Locating the biaxial strain in the (0001) plane that gives W2Te2SeS (P3m1) a chosen band gap

Target: a band gap of 0.92 eV for W2Te2SeS (P3m1), within 0.03 eV. The setting varied is biaxial strain in the (0001) plane, and each run uses GLLB-SC in GPAW. The geometries used were relaxed with r2SCAN+D3(BJ) in advance. The choice of setting is confined to -3, -1.5, 0, +1.5 and +3 %.

Starting at +3 % gives 0.17 eV.

Too low at the first, end-of-range setting. That leaves settings on one side only. The next, 0 %, gives 0.78 eV.

The last step went the right way but not far enough, so the next run is at -1.5 %. It gives 0.86 eV.

Drawing a straight line through the last two results gives about -2.6 %, so the next run is at -3 %, the nearest setting. It gives 0.93 eV.

This is within the tolerance, so the search ends.